### The c-axis phonon-limited resistivity at 300 K of crystals of space group P4/nmm: looking for a match

We search 14 crystals of space group P4/nmm for a c-axis phonon-limited resistivity at 300 K of 59 μΩ cm, allowing 3 μΩ cm either way. One candidate at a time, the c-axis phonon-limited resistivity at 300 K is calculated with r2SCAN in the unnamed code.

The table below gives the Drude plasma energy for each candidate, taken from earlier calculations.

```
candidate  Drude plasma energy (eV)
RhRu                            9.1
TiNbCu                          5.2
TiCu                            4.3
ZrTiSi                          3.7
NiPtGe                          3.6
PtRh                            7.5
NiPdGe                          3.4
InCu2                           9.4
IrRu                            9.6
HfTiSi                          3.9
TiVSi                           4.0
NiIrGe                          3.7
ZrAu                            4.5
BaMgGa                          3.3
```

Among crystals of space group P4/nmm, a higher Drude plasma energy usually goes with a lower c-axis phonon-limited resistivity at 300 K, according to earlier results. This helps us decide which candidate to try next.

The first candidate is ZrAu, and its c-axis phonon-limited resistivity at 300 K comes out at 21 μΩ cm.

The value lies below the target, so we turn to HfTiSi, whose Drude plasma energy of 3.9 eV is lower. It comes out at 65 μΩ cm.

Joining the last two results with a straight line points to a Drude plasma energy of about 4.0 eV. Among the remaining crystals, TiVSi is closest with 4.0 eV. It yields 57 μΩ cm.

This crystal matches the target of 59 μΩ cm, so the search ends after three runs.